Target: a minimum direct gap of 1.86 eV, within 0.08 eV. Candidates: 8 crystals that contain sulfur. Method: MN15-L in VASP, one candidate at a time. Before these calculations, all structures had been relaxed with PBEsol.

Known mean atomic mass of each candidate:

```
candidate          mean atomic mass (u)
Zn3SeS2 (P6_3mc)                   56.5
Li2CdSiS4 (I-42m)                  35.3
Zn6TeS5 (P31m)                     56.7
K2CdSiS4 (I-42m)                   43.4
Na2CdSiS4 (I-42m)                  39.3
CdAg2SiS4 (I-42m)                  60.6
Ba2NiPtS6 (P3m1)                   72.1
CdAu2SiS4 (I-42m)                  82.8
```

In earlier results for crystals that contain sulfur, the mean atomic mass and the minimum direct gap mostly move in opposite directions. A higher mean atomic mass points to a smaller minimum direct gap. This guides the search.

The first candidate is K2CdSiS4. Its minimum direct gap comes out as 2.10 eV. This is too high. So a crystal with a higher mean atomic mass is next: Zn6TeS5, with 56.7 u. It gives 2.63 eV. Zn6TeS5 goes the wrong way. The mean atomic mass alone does not decide the result. We continue. Since the value exceeds the target, Ba2NiPtS6 follows, with a higher mean atomic mass of 72.1 u. It yields 0.66 eV. By a straight line through the last two points, the target lies at a mean atomic mass near 62.7 u. We pick CdAg2SiS4, with 60.6 u. It gives 1.84 eV. This crystal meets the target of 1.86 eV. The search ends here.